Screening sheets that contain bromine for a desired electron affinity

The aim is to find, among 9 sheets that contain bromine, one with an electron affinity of 3.42 eV within 0.10 eV. Candidates are calculated one at a time with r2SCAN in VASP.

For each candidate, previous calculations provide the mean nearest-neighbour distance, as shown below.

\begin{tabular}{lr}
\hline
candidate & mean nearest-neighbour distance (Å) \\
\hline
MgGeBr6 & 2.5200 \\
CdGeBr6 & 2.5371 \\
CuBrCl & 2.3233 \\
VBrO & 2.1545 \\
CuBr & 2.4564 \\
ZrPbBr6 & 2.6905 \\
TiBr3 & 2.5826 \\
HfBr2 & 2.7503 \\
CrFeBr6 & 2.5116 \\
\hline
\end{tabular}

Earlier results for sheets that contain bromine show that those with a larger mean nearest-neighbour distance mostly have a smaller electron affinity. This guides the choice of candidates. Starting with CuBrCl, the result is 6.13 eV. This is too high, so a crystal with a larger mean nearest-neighbour distance is taken next: HfBr2, whose mean nearest-neighbour distance is 2.7503 Å. It gives 3.40 eV. With the target at 3.42 eV, this result is close enough, and the search concludes with this crystal.